### The effective electron mass of Al4Sb3As (I-42m) as a function of the biaxial strain in the (001) plane

Which biaxial strain in the (001) plane brings the effective electron mass of Al4Sb3As (I-42m) to 0.305 mₑ, within 0.001 mₑ, was established by successive PBEsol calculations with PySCF 2.15.1. Only the settings -2.4, -1.2, +1.2 and +2.4 % can be examined, as the runs are restricted to these values.

Starting at +1.2 %, the calculation gives 0.197 mₑ. To learn how the value responds, a second run at -1.2 % follows the first, too low, result. It gives 0.305 mₑ. This lies within the tolerance, and the search ended there.